The task is to find the biaxial strain in the (0001) plane for which the density of MgZn2Cd3S6 (P3m1) equals 4.218 g/cm³, allowing 0.010 g/cm³. Runs are done with PET-OMat-S+D3(BJ) in UPET. The available settings are -2, -1, 0, +1 and +2 %. No runs are possible between or beyond them.

Run 1, at 0 %, gives 4.171 g/cm³. As the value is too low and stretching a crystal usually lowers its density, the search moves to −2 %. This gives 4.276 g/cm³. From a linear estimate the target lies at about −0.9 %. The run at −1 %, as near as is available, gives 4.223 g/cm³. Inside the tolerance, so search finished. Total: three runs.